Finding the biaxial strain in the (11-20) plane that gives Li3Al2 (R-3m) a chosen volume per atom

At which biaxial strain in the (11-20) plane does the volume per atom of Li3Al2 (R-3m) reach 16.275 Å³, within 0.050 Å³? Calculations with PBE in SIESTA answer this. The choice is limited to 0, +1.2, +2.4 and +3.6 %, since runs are possible only there.

Starting at +3.6 %, the value is 17.350 Å³.

So far the result is too high, and stretching a crystal usually gives it more volume. The search therefore continues with +1.2 %, giving 16.616 Å³.

A linear estimate from the last two runs puts the target near +0.1 %. The closest available setting is 0 %, which gives 16.259 Å³.

This is within the tolerance, so the search ends after three runs.